### Solution: choosing the biaxial strain in the (001) plane that gives NbP (I4_1md) its wanted density

For NbP (I4_1md), find the biaxial strain in the (001) plane at which the density comes to 6.43 g/cm³ within 0.01 g/cm³. Each run is a calculation with PET-OMat-S in UPET 0.3.1. At settings other than -1, -0.5, 0, +0.5 and +1 %, no runs are possible.

To begin, 0 % is tried, giving 6.36 g/cm³. The value so far is too low. Since stretching a crystal usually lowers its density, the next setting is −1 %, which gives 6.43 g/cm³. That result is close enough to the target of 6.43 g/cm³, and the search stops after two runs.